For Ti2TaAl12Mo (P4/mmm), I'm looking for the shear strain between [110] and [001] that gives a mean nearest-neighbour distance of 2.683 Å ± 0.001 Å, using PET-MAD-S 1.6 in UPET 0.3.1. Calculations were possible at 0, +1.5, +3 and +4.5 %, and at no other settings.

Run 1 at 0 % comes out at 2.688 Å. First run: an extreme setting, and the value is too high. There is nothing further out in that direction, so the search moves the other way. +3 % gives 2.683 Å. Close enough to the target of 2.683 Å. Done after two runs.